At which pressure does the lattice parameter c of MgO (P6_3/mmc) reach 4.0454 Å, within 0.0060 Å? We answer this with LDA calculations in SIESTA. Keep in mind that runs can be done at 0, 4, 8, 12 and 16 GPa and nowhere in between.

The first run, at 0 GPa, gives 4.1661 Å.

Because pressure usually shortens the lattice parameters, a value that is too high points to 8 GPa. That run gives 4.0982 Å.

A straight line through the last two runs reaches the target at about 14.2 GPa. The nearest available setting is 16 GPa, which gives 4.0423 Å.

This meets the target within the tolerance, and the search ends.